# How the share of Ti replaced by Hf can be chosen to give TiSi2 (Fddd) a required lattice parameter a

In this example we ask at which share of Ti replaced by Hf the lattice parameter a of TiSi2 (Fddd) reaches 4.94 Å, within 0.01 Å. We answer the question with calculations using PBE in Quantum ESPRESSO. In the present case, a calculation can be run at 0, 25, 50, 75 and 100 % only.

A first calculation is made at 100 %. The result is 5.06 Å. Since the first run sat at the edge of the available settings and its value was too high, the remaining settings all lie on one side. Of these, 50 % is tried next and gives 4.94 Å. The value agrees with the target of 4.94 Å within the tolerance, which concludes the search after two runs.